The aim is a lattice parameter a of 3.60 Å for TiReMo2Te8 (P-6m2), within 0.01 Å. The pressure required is searched for with rev-vdW-DF2 in Quantum ESPRESSO. No settings other than 0, 1, 2, 3 and 4 GPa were considered in the runs.

The first calculation, at 2 GPa, results in 3.58 Å. So far the value is too low. 0 GPa is tried next, since pressure usually shortens the lattice parameters. It gives 3.62 Å. From the last two runs, a straight line suggests about 1.0 GPa. The closest setting available is 1 GPa, which yields 3.60 Å. This is within the tolerance, and the search is ended.